The task is to identify which of 8 crystals of space group Imma reaches a band gap of 2.65 eV within 0.08 eV. Calculations with optB88-vdW in SIESTA 5.4.2 treat one candidate at a time. Before these calculations, all structures were relaxed with r2SCAN.

For all candidates, the mean atomic mass is already available, as listed below.

| candidate | mean atomic mass (u) |
|---|---|
| TaAlCu | 90.5 |
| BaHfTi2O7 | 47.6 |
| HfSnS4 | 70.9 |
| TaRu | 141.0 |
| MgZnO2 | 30.4 |
| AlCuW | 91.5 |
| AlCuMo | 62.2 |
| ZrSnS4 | 56.4 |

For crystals of space group Imma, earlier results indicate that the mean atomic mass and the band gap mostly move in opposite directions: a higher mean atomic mass tends to accompany a smaller value of band gap. The choice of candidates follows this.

The first candidate is HfSnS4, with a band gap of 0.28 eV. To raise the value, the next candidate is BaHfTi2O7, with a lower mean atomic mass of 47.6 u. Its result is 2.60 eV. This crystal fulfils the condition, which concludes the search.